We search for the biaxial strain in the (001) plane that brings the mean nearest-neighbour distance of ScRu (CsCl type) to 2.773 Å, within 0.002 Å, using PBE calculations in Quantum ESPRESSO. Only the settings -1.5, -0.75, 0, +0.75 and +1.5 % are accessible to the calculations.

Starting at 0 %, the result is 2.781 Å.
Because stretching a crystal usually moves its atoms apart, a value that is too high points to the next setting, -1.5 %. It gives 2.764 Å.
A linear estimate from the last two runs gives about -0.71 %. The closest setting available is -0.75 %, which yields 2.772 Å.
This lies within the tolerance, and the search is complete.